We look for a crystal among 16 crystals of two elements whose mean nearest-neighbour distance is 2.6493 Å, to within 0.0400 Å. Candidates are calculated one by one with SevenNet-l3i5 in SevenNet. Each candidate's mean atomic mass is known in advance and appears in the table below.

```
candidate           mean atomic mass (u)
Sn5Pb3 (C222)                        152
Na2O (Pn-3m)                          21
Si7C5 (P3m1)                          21
LiBi (R-3m)                          108
IrRu (WC type)                       147
Ni3S4 (Fd-3m)                         43
CaSn (Cmcm)                           79
NbO2 (I4_1/amd)                       42
MnPt3 (Cu3Au type)                   160
YRh5 (P6/mmm)                        101
GaIn2 (P-62m)                        100
Nb3Si (Cu3Au type)                    77
GaPd3 (Cu3Au type)                    97
MgAg (CsCl type)                      66
NbAl2 (P6/mmm)                        49
AuPt4 (R-3m)                         195
```

The choice is guided by what earlier results show for crystals of two elements: where the mean atomic mass is higher, the mean nearest-neighbour distance is mostly larger as well.

1. The search begins with LiBi, and the result is 3.0628 Å.
2. The value is too high, which points to a lower mean atomic mass. The next choice, NbAl2 at 49 u, yields 2.6623 Å.

That matches the target of 2.6493 Å, so this crystal is the one sought.